Screening of crystals with the cubic Laves structure for a target density

Target: a density of 12.89 g/cm³, within 0.30 g/cm³. Candidates: 9 crystals with the cubic Laves structure. Method: r2SCAN in the unnamed plane-wave code, one candidate per run. The table below gives the mean atomic mass for each candidate.

```
candidate  mean atomic mass (u)
TaBe2                      66.3
ScIr2                     143.1
CaAl2                      31.3
TaV2                       94.3
ZrCo2                      69.7
LaIr2                     174.5
HfW2                      182.1
NaPt2                     137.7
YIr2                      157.8
```

Earlier results show that densities of crystals with the cubic Laves structure mostly rise with their mean atomic masses. The choice of candidates follows this.

First run: ScIr2, with a density of 14.31 g/cm³.

The result exceeds the target. The next candidate has a lower mean atomic mass: TaV2 (94.3 u), which gives 10.50 g/cm³.

A linear estimate from the last two results gives a mean atomic mass of roughly 124.9 u. The closest remaining candidate is NaPt2 (137.7 u), with a result of 12.97 g/cm³.

This meets the target of 12.89 g/cm³, so the search ends with this crystal after three runs.